Hf2SiGeO8 (P-4m2): band gap against biaxial strain in the (001) plane

At which biaxial strain in the (001) plane does the band gap of Hf2SiGeO8 (P-4m2) reach 4.307 eV, to within 0.006 eV? Calculations with HSE06@PBE in GPAW 26.7.0 answer this. The structures used here were relaxed in advance at the PBEsol level. The available settings are 0, +0.5, +1 and +1.5 %, and no others.

The first run, at 0 %, gives 4.415 eV.

+0.5 % comes next and gives 4.379 eV. The opening run, made at the end of the range, came out too high, which left only one direction to search.

On a linear estimate the target lies at about +1.50 %. The nearest setting that can be used is +1.5 %. It gives 4.304 eV.

Target met. +1.5 % gives 4.304 eV, after three runs in all.